Task: find the biaxial strain in the (0001) plane at which the strain normal to the plane of Nb2AsC (P6_3/mmc) reaches -0.79 %, within 0.20 %. Calculations use PET-OMat-S in UPET. The search is confined to -2.4, -1.2, +1.2 and +2.4 %, since runs are possible at these settings only.

The initial calculation is made at -2.4 % and returns 2.06 %.

The result so far is too high, and a crystal that is stretched in a plane usually gets thinner across it. On that basis the search continues with +1.2 %, which returns -0.70 %.

This is within tolerance of the target, and the search ends.